Finding a crystal with a chosen effective electron mass among crystals of space group Cm that contain sulfur

Task: among 11 crystals of space group Cm that contain sulfur, find one with an effective electron mass of 0.151 mₑ, within 0.010 mₑ. I compute one candidate at a time, using GLLB-SC in GPAW. The structures were relaxed beforehand with PBE.

I start from the band gaps calculated earlier for each candidate.

| candidate | band gap (eV) |
|---|---|
| Ge6Sn3Te3Se2S4 | 0.8 |
| Cd5Te2Se2S | 1.1 |
| Ge5Te4S | 1.0 |
| ZnCd4HgS6 | 1.8 |
| Rb4Si2GeCS2 | 2.7 |
| Mg6Te3Se2S | 3.8 |
| Zn5Te2Se2S | 1.6 |
| Li2CuTeS3I | 2.2 |
| Zn2Cd3Te2Se2S | 1.0 |
| Mg3Hg3Se5S | 1.1 |
| Zn3Te2S | 1.2 |

For crystals of space group Cm that contain sulfur, I know from earlier results that the effective electron mass is mostly larger when the band gap is larger. I pick candidates accordingly. The first calculation, for Zn3Te2S, gives 0.130 mₑ. Below target. The next choice is Zn5Te2Se2S, with a larger band gap of 1.6 eV, giving 0.115 mₑ. The rule of thumb fails for Zn5Te2Se2S: its result moved away from the target. The band gap alone is not enough. I continue. Since the result is too low, the next candidate has a larger band gap. We choose ZnCd4HgS6 (1.8 eV) and obtain 0.147 mₑ. This crystal meets the target. Done after three runs.